Isotopically pure lattice thermal conductivity at 300 K of La2O3 (P-3m1) as a function of biaxial strain in the (0001) plane

We search for the biaxial strain in the (0001) plane that brings the isotopically pure lattice thermal conductivity at 300 K of La2O3 (P-3m1) to 5.15 W/(m K) ± 0.09 W/(m K), using PBEsol in VASP. Runs are restricted to -2.4, -1.2, 0 and +1.2 %, with no intermediate settings possible.

We start at 0 % and obtain 4.05 W/(m K). The value is below the target. To see the direction of change, the next run is at -1.2 %, which gives 4.63 W/(m K). By a linear estimate, the target lies at about -2.3 %. The next run uses -2.4 %, the nearest available, and gives 5.18 W/(m K). This meets the target within the tolerance, which ends the search.

Table of all runs in chronological order:

```
strain (%)  lattice thermal conductivity at 300 K, single isotopes (W/(m K))
0                                                                       4.05
-1.2                                                                    4.63
-2.4                                                                    5.18
```